To find which of 11 crystals of space group Imm2 comes within 0.03 eV/atom of a formation energy of −0.42 eV/atom, I ran r2SCAN in the unnamed plane-wave code for one candidate at a time. Earlier calculations already give the volume per atom of every candidate. They are listed below.

```json
[
  {"candidate": "Ag2GeTeS2", "volume per atom (Å³)": 25.28},
  {"candidate": "Al2In3Sb5", "volume per atom (Å³)": 32.73},
  {"candidate": "Cu2GeSe3", "volume per atom (Å³)": 21.57},
  {"candidate": "Cu2SnS3", "volume per atom (Å³)": 19.98},
  {"candidate": "Ga2In3P5", "volume per atom (Å³)": 23.43},
  {"candidate": "Mg2Zn2CdSe5", "volume per atom (Å³)": 25.29},
  {"candidate": "Al2In3P5", "volume per atom (Å³)": 23.48},
  {"candidate": "ZrSiGe2O8", "volume per atom (Å³)": 9.79},
  {"candidate": "Al2In3N5", "volume per atom (Å³)": 13.29},
  {"candidate": "ZrV2CN2", "volume per atom (Å³)": 10.08},
  {"candidate": "Al2In3As5", "volume per atom (Å³)": 26.04}
]
```

In earlier results for crystals of space group Imm2, the formation energy was mostly higher where the volume per atom was larger. I took this as the guide for the search.

The search begins with Al2In3N5, whose formation energy is −0.65 eV/atom.

The result is below the target, so I took Cu2SnS3, with a larger volume per atom of 19.98 Å³. It gives −0.44 eV/atom.

This crystal is the one being sought, so the search ends after two runs.